**Selection of a crystal by density from crystals of space group P-6m2 that contain tellurium**

We sought, among 13 crystals of space group P-6m2 that contain tellurium, a crystal with a density of 8.95 g/cm³ to within 0.10 g/cm³. Candidates were calculated one after another with r2SCAN+rVV10 using the unnamed plane-wave code.

The mean atomic mass of each candidate is already known and is listed below.

| candidate | mean atomic mass (u) |
|---|---|
| InTe | 121.21 |
| WMo3Te8 | 124.37 |
| PtMoTe4 | 133.57 |
| NbWTe4 | 131.19 |
| TiMo3Te8 | 113.04 |
| ZrMoTe4 | 116.26 |
| WMoTe4 | 131.70 |
| TiMoTe4 | 109.04 |
| CdSnTe2 | 121.58 |
| W2Te3Se | 138.24 |
| MoTe2 | 117.05 |
| MoSnTe4 | 120.84 |
| ZrWTe2S2 | 99.06 |

Among crystals of space group P-6m2 that contain tellurium, a higher mean atomic mass has mostly been found together with a higher density in earlier results, and the selection of candidates was guided accordingly. The calculation for MoTe2, taken first, gives 7.32 g/cm³. Since the result is too low, WMoTe4, whose mean atomic mass is higher at 131.70 u, was calculated next, giving 8.51 g/cm³. Fitting a straight line to the last two points, the target corresponds to a mean atomic mass near 137.12 u. W2Te3Se, at 138.24 u, is the nearest candidate left and yields 9.44 g/cm³. Linear estimation from the two most recent results points to a mean atomic mass of about 134.79 u. Among the remaining crystals, PtMoTe4, with 133.57 u, is closest and gave 8.56 g/cm³. The search concluded without a match. On the basis of the results obtained and the rule that guided the selection, the desired crystal should have a mean atomic mass between 133.57 u and 138.24 u, but none of the untried candidates falls within this interval. The closest result was that of PtMoTe4, at 8.56 g/cm³.